Among 15 crystals that contain nitrogen, we look for a band gap of 2.74 eV, with a tolerance of 0.10 eV. The band gap is calculated with MS2 in VASP 6.6.1, one crystal after another. The crystal structures were relaxed beforehand with PBEsol.

The known mean atomic mass of each candidate is given in the following table.

| candidate | mean atomic mass (u) |
|---|---|
| HfVCN (R3m) | 64 |
| AlGa2BN4 (Pm) | 29 |
| Ge2SnN4 (Pm) | 46 |
| GaInN2 (P3m1) | 53 |
| CrMoN3F3 (Cm) | 31 |
| TaNb4N5 (P-6m2) | 62 |
| ZrCrN2 (P-3m1) | 43 |
| BC2N (P222_1) | 12 |
| TaNbCrN3 (Imm2) | 61 |
| TiW5N6 (C2/m) | 88 |
| YGaN2 (I4_1/amd) | 47 |
| Mg4SbI2N (I-4m2) | 61 |
| Sc2AlBN4 (Pm) | 23 |
| Si3Ge3N8 (Pm) | 30 |
| Al2PN (P-4m2) | 25 |

Among crystals that contain nitrogen, a higher mean atomic mass has in earlier results mostly gone with a smaller band gap, and we use this to pick the next candidate. For TiW5N6, the first candidate, the band gap is 0.00 eV. Since the value is too low, we move to ZrCrN2, which has a lower mean atomic mass (43 u). The result is 0.00 eV. We need a higher value, so we choose Sc2AlBN4 with its lower mean atomic mass of 23 u. It gives 0.47 eV. Too low, so we pick a lower mean atomic mass. For BC2N, with 12 u, we get 2.68 eV. This crystal is the one we were looking for.